We want to find, among 15 crystals of space group Pnma, one with a formation energy of -0.70 eV/atom, give or take 0.08 eV/atom. I calculate the formation energy with PBE+U in VASP for one candidate after the other.

We already know the mean atomic mass of all the candidates. They are listed here:

| candidate | mean atomic mass (u) |
|---|---|
| EuPtSn | 155.2 |
| CaCoGeO4 | 33.7 |
| Cr2BeO4 | 25.3 |
| CaMnO3 | 28.6 |
| SrGaFeO4 | 39.6 |
| NaVPbO4 | 49.3 |
| NaTiVO4 | 26.5 |
| EuHfSe2S | 104.1 |
| KMnCrO4 | 30.0 |
| Fe2BO4 | 26.6 |
| GdZnRh | 108.5 |
| SrNiGeO4 | 40.4 |
| EuBi2S4 | 99.7 |
| EuTlPd | 154.3 |
| EuGaBi4 | 176.3 |

In earlier results for crystals of space group Pnma, the ones with a higher mean atomic mass were mostly also the ones with a higher formation energy, and that guided the order of the search. The first candidate was SrGaFeO4, with a formation energy of -2.31 eV/atom. Too low, so the search moved to a higher mean atomic mass. The next candidate, EuTlPd with 154.3 u, gave -0.55 eV/atom. Since the result is above the target, I moved to a lower mean atomic mass and took GdZnRh (108.5 u), which gave -0.66 eV/atom. That matches the target of -0.70 eV/atom within the tolerance, so this is the crystal I was looking for. It took three runs to find it.